The task is to find the share of Si replaced by Ga at which the lattice parameter a of SiGe (zinc blende) reaches 5.611 Å, within 0.001 Å. PET-OMat-S calculations in UPET 0.3.1 provide the answer. We can run calculations only at 0, 3.7, 6.25 and 12.5 %.

The search begins at 0 %, which gives 5.600 Å.

Because the first run sits at an end of the range and falls short, the search continues on the one remaining side. Setting 6.25 % follows and yields 5.611 Å.

That result meets the tolerance, and the search ends after two runs.